We want the strain along [010] under uniaxial stress at which VPb2SbO6 (Pmm2) has a transverse strain of -0.372 %, to within 0.040 %. To find it we run PBEsol in VASP at several settings. The setup allows runs at -1, -0.5, +0.5 and +1 % and at nothing in between.

A first calculation at -0.5 % yields 0.150 %. The current result is too high. It helps to recall that a crystal that is stretched in one direction usually shrinks across it. Following that, we moved to +0.5 %, with a result of -0.197 %. Fitting a straight line to the last two runs gives an estimate of about +1.00 %. We take +1 %, as close as we can get, and obtain -0.357 %. This is close enough to the target of -0.372 %, and the search stops after three runs.